# The band gap of crystals of three elements and the search for a given value

Which of 11 crystals of three elements has a band gap of 3.702 eV, within 0.200 eV? To find out, I calculated the band gap of the candidates one at a time with mBJ in VASP. The calculations used crystal structures that had previously been relaxed with PBE.

The mean atomic mass is already known for every candidate and is listed below:

```
candidate  structure  mean atomic mass (u)
ScGaN2          C2/m                    36
Li3PO4          Pnma                    14
Ga2AsP           R3m                    61
SnSiO4       P-42_1m                    35
GaIn3As4       P-43m                    89
Ga3AlN4           Cm                    37
YScO3            R3c                    36
ZnSnO3           R-3                    46
LiInO2          Cmmm                    38
Ta2ZnO6     P4_2/mnm                    58
Zn3SiO5       P4/nmm                    34
```

Earlier results for crystals of three elements show that those with a higher mean atomic mass mostly have a smaller band gap. I used this to guide the choice of candidates.

Starting with SnSiO4, I obtained a band gap of 3.184 eV.

That is too low, so I took a crystal with a lower mean atomic mass next: Zn3SiO5, with a mean atomic mass of 34 u. It gave 3.638 eV.

This is the crystal sought. The search took two runs in total.